Selecting among films with (010) faces by their surface energies

This search targets a surface energy of 1.041 J/m² (within 0.090 J/m²) among 10 films with (010) faces. I calculate candidates one by one with LDA in CP2K 2026.2. I start from the mean nearest-neighbour distance values of the candidates, known from earlier calculations and collected in the following table.

```json
[
  {"candidate": "BiSbTe2S(010)", "crystal structure": "Pm", "film": "6.3 Å", "mean nearest-neighbour distance (Å)": 2.714},
  {"candidate": "TiGe2(010)", "crystal structure": "Fddd", "film": "6.4 Å", "mean nearest-neighbour distance (Å)": 2.562},
  {"candidate": "Mg3Zn2O5(010)", "crystal structure": "Immm", "film": "4.2 Å", "mean nearest-neighbour distance (Å)": 2.100},
  {"candidate": "CoSbS(010)", "crystal structure": "Pmn2_1", "film": "9.7 Å", "mean nearest-neighbour distance (Å)": 2.258},
  {"candidate": "MgZn2CdO4(010)", "crystal structure": "Amm2", "film": "3.9 Å", "mean nearest-neighbour distance (Å)": 1.933},
  {"candidate": "AlGa2N3(010)", "crystal structure": "Immm", "film": "8.3 Å", "mean nearest-neighbour distance (Å)": 2.041},
  {"candidate": "Ti4CN3(010)", "crystal structure": "C2/m", "film": "4.5 Å", "mean nearest-neighbour distance (Å)": 2.037},
  {"candidate": "SnSiO4(010)", "crystal structure": "Cmmm", "film": "16.1 Å", "mean nearest-neighbour distance (Å)": 1.828},
  {"candidate": "NiSb2(010)", "crystal structure": "Pnnm", "film": "12.7 Å", "mean nearest-neighbour distance (Å)": 2.478},
  {"candidate": "In2IBr(010)", "crystal structure": "Amm2", "film": "4.6 Å", "mean nearest-neighbour distance (Å)": 2.992}
]
```

Among films with (010) faces, a larger mean nearest-neighbour distance has mostly gone with a lower surface energy in earlier results, and I rely on this to choose among the candidates.

For the first candidate, AlGa2N3(010), the calculation gives 1.304 J/m². The value lies above the target, so I select Mg3Zn2O5(010), with a larger mean nearest-neighbour distance of 2.100 Å. I find 1.101 J/m². This crystal matches the target of 1.041 J/m² within the tolerance, so it is the one I was looking for. The search took two runs.